Searching crystals of four elements for a target band gap

Which of 13 crystals of four elements has a band gap of 3.34 eV, within 0.10 eV? We calculate the band gap for one candidate at a time, using HSE06@PBE in GPAW 26.7.0. The crystal structures were relaxed with r2SCAN before these calculations. For each candidate, the mean atomic mass is known in advance. The values are listed here.

\begin{tabular}{lr}
\hline
candidate & mean atomic mass (u) \\
\hline
NbSn2BiO6 (Amm2) & 64 \\
CsSnBr2Cl (P4/mmm) & 89 \\
MgCd3HgSe5 (Cm) & 96 \\
BaHf2SnO6 (P4/mmm) & 71 \\
HfSi2PbO8 (Imm2) & 47 \\
Mg3HgSe2S2 (Cm) & 62 \\
Cs3CdPb2F9 (P-3m1) & 73 \\
Li2ZnSnS4 (Pc) & 41 \\
Al5InSbAs5 (Pm) & 62 \\
Zr2HfPb3S9 (P3m1) & 85 \\
MgZnSiO4 (C2/m) & 26 \\
AlInCd2O5 (P6\_3/mmc) & 50 \\
Zn2Pb2SeS3 (P3m1) & 90 \\
\hline
\end{tabular}

Among crystals of four elements, a higher mean atomic mass mostly goes with a smaller band gap. This is known from earlier results. It guided my choice.

1. The first candidate is Zn2Pb2SeS3. Its band gap comes out as 1.33 eV.
2. The value is too low, so the next crystal needs a lower mean atomic mass. We try Mg3HgSe2S2 (62 u) and get 2.22 eV.
3. A straight line through the last two results puts the target at a mean atomic mass of about 27 u. Of the crystals left, MgZnSiO4 comes closest, at 26 u. It gives 5.32 eV.
4. A linear estimate from the last two results gives a mean atomic mass of about 49 u. AlInCd2O5 is the closest of the remaining candidates, with 50 u. It gives 1.76 eV.
5. The last two results give a linear estimate of about 39 u for the mean atomic mass. Among those left, Li2ZnSnS4 is nearest, at 41 u. It gives 3.33 eV.

This result is within the tolerance, so the search is over. This is the crystal we wanted.